## Search over biaxial strain in the (100) plane for a target volume per atom of ZrO2 (Pca2_1)

For ZrO2 (Pca2_1), the question was at which biaxial strain in the (100) plane its volume per atom would equal 11.47 Å³, within 0.03 Å³. It was answered with PBEsol calculations run in VASP. The settings open to the runs were limited to -1, 0, +1 and +2 %.

A first run was made at +2 %, giving 11.53 Å³.
The value so far was too high. Since stretching a crystal usually gives it more volume, the next run used +1 %, which gave 11.38 Å³.
No setting met the target. The target of 11.47 Å³ lay between the results for the neighbouring settings +1 % and +2 %, but neither result was within the tolerance. The closest was +2 %, with 11.53 Å³. A straight line between the two results reaches the target at about +1.6 %.